**A screen of films that contain iodine for a given surface energy**

We search among 11 films that contain iodine for one with a surface energy of 0.046 J/m². A difference of 0.007 J/m² is allowed. Each candidate is calculated in turn with MACE-MPA-0 in MACE 0.3.16.

For each candidate, earlier calculations provide the mean nearest-neighbour distance. The following table collects them.

<table>
<tr><th>candidate</th><th>crystal structure</th><th>film</th><th>mean nearest-neighbour distance (Å)</th></tr>
<tr><td>BiSI(010)</td><td>Pnma</td><td>8.4 Å</td><td>2.7245</td></tr>
<tr><td>LiPbIO(010)</td><td>C2/m</td><td>6.1 Å</td><td>2.1540</td></tr>
<tr><td>Tl3ICl2(11-20)</td><td>P-6m2</td><td>9.2 Å</td><td>3.0670</td></tr>
<tr><td>Cs6IClO2(11-20)</td><td>P-6m2</td><td>12.2 Å</td><td>3.0341</td></tr>
<tr><td>Y3C2I(11-20)</td><td>P-3m1</td><td>5.6 Å</td><td>2.5085</td></tr>
<tr><td>MgScSe2I(100)</td><td>I-4m2</td><td>4.3 Å</td><td>2.5735</td></tr>
<tr><td>SrI2(100)</td><td>Pnma</td><td>6.3 Å</td><td>3.3341</td></tr>
<tr><td>CsI(110)</td><td>rock salt</td><td>16.7 Å</td><td>3.8325</td></tr>
<tr><td>Cs2TeI6(111)</td><td>Fm-3m</td><td>6.7 Å</td><td>3.2251</td></tr>
<tr><td>K4I2O(100)</td><td>I4/mmm</td><td>8.0 Å</td><td>2.8708</td></tr>
<tr><td>RbKIBr(110)</td><td>P4/mmm</td><td>10.4 Å</td><td>3.5000</td></tr>
</table>

Among films that contain iodine, a larger mean nearest-neighbour distance mostly goes with a lower surface energy. Earlier results show this. It guides our choice.

The first candidate is Cs6IClO2(11-20). Its surface energy comes out as 0.077 J/m². This is too high. So we pick a crystal with a larger mean nearest-neighbour distance: Cs2TeI6(111), with 3.2251 Å. It gives 0.040 J/m². So this is the crystal we were looking for.